Which biaxial strain in the (0001) plane gives Na3Sb (P6_3/mmc) a density of 2.739 g/cm³, within 0.006 g/cm³? Calculations with PET-OMAD-S, carried out in UPET, settle this. The accessible settings are limited to -0.8, 0, +0.8 and +1.6 %.

The first setting tried is -0.8 %. It gives 2.779 g/cm³. The value so far is too high. It is known that stretching a crystal usually lowers its density. The next run therefore uses +0.8 %, which gives 2.700 g/cm³. A linear estimate from the last two results points to about +0.01 %. The closest setting that can be used is 0 %. It yields 2.739 g/cm³. The target of 2.739 g/cm³ is thus met within the tolerance. The search ends after three runs.

For reference, the runs are listed below. The order follows the sequence of the calculations.

| strain (%) | density (g/cm³) |
|---|---|
| -0.8 | 2.779 |
| 0.8 | 2.700 |
| 0 | 2.739 |